Runs with LAK in VASP 6.6.1 are used to locate the biaxial strain in the (0001) plane at which the volume per atom of Ta2VN3 (P-6) equals 10.87 Å³, within 0.02 Å³. The calculations can be done at -2.25, -1.5, -0.75 and 0 % and at no other settings.

At -2.25 % the first run gives 10.61 Å³. Value too low at this point. Because stretching a crystal usually gives it more volume, the correction points toward -1.5 %. Run at -1.5 %: 10.73 Å³.

A straight line through the last two runs reaches the target at about -0.63 %. Nearest available setting -0.75 %: 10.87 Å³. The target was 10.87 Å³, and this result is within tolerance. Done.